**Na2AsPH8O10 (Pm): the pressure required for a prescribed lattice parameter a**

For Na2AsPH8O10 (Pm), we searched for the pressure yielding a lattice parameter a of 4.850 Å within 0.030 Å, with each run calculated at the r2SCAN level in VASP 6.6.1. Runs can be carried out only at 0, 3, 6 and 9 GPa, with no intermediate settings.

Starting at 0 GPa, we obtain 5.374 Å. So far the value is too high. It is known that pressure usually shortens the lattice parameters, and the search therefore continues with 3 GPa, for which we obtain 5.133 Å.

The linear estimate based on the last two runs is about 6.5 GPa, and the closest setting that can be used, 6 GPa, gives 4.965 Å. From a straight line through the last two points, the target should lie at roughly 8.1 GPa. The run at 9 GPa, the nearest setting available, yields 4.839 Å. This agrees with the target of 4.850 Å within the tolerance, and the search therefore ends here.